I looked for the biaxial strain in the (001) plane at which the density of Zn3Hg2Te5 (I-4m2) comes to 6.61 g/cm³, within 0.01 g/cm³, using PBEsol in SIESTA. The setup allows runs at -3, -1.5, 0, +1.5 and +3 % and at no other settings.

At -1.5 %, the first run gives 6.68 g/cm³. The value so far is too high. Since stretching a crystal usually lowers its density, the next run was +1.5 %, which gave 6.55 g/cm³. Drawing a straight line through the last two results puts the target near +0.1 %. I ran the nearest setting, 0 %, and got 6.61 g/cm³. This lies within the tolerance of the target, which ends the search.